Search over pressure for the Fermi velocity of BeTe (NiAs type)

Calculations with LDA in FLEUR were used to find the pressure at which the Fermi velocity of BeTe (NiAs type) came to 5.69 ×10⁵ m/s, to within 0.06 ×10⁵ m/s. The calculations used structures previously relaxed with r2SCAN. Runs were available for 0, 5, 10 and 20 GPa, and only for these.

A first run was made at 10 GPa. It gave 5.98 ×10⁵ m/s.
Too high so far. The direction could not be told from one run, so a run at 5 GPa was added, which gave 5.68 ×10⁵ m/s.
Since this met the target within the tolerance, the search was complete after two runs.
An interpolation between the runs placed exactly 5.69 ×10⁵ m/s near 5.17 GPa.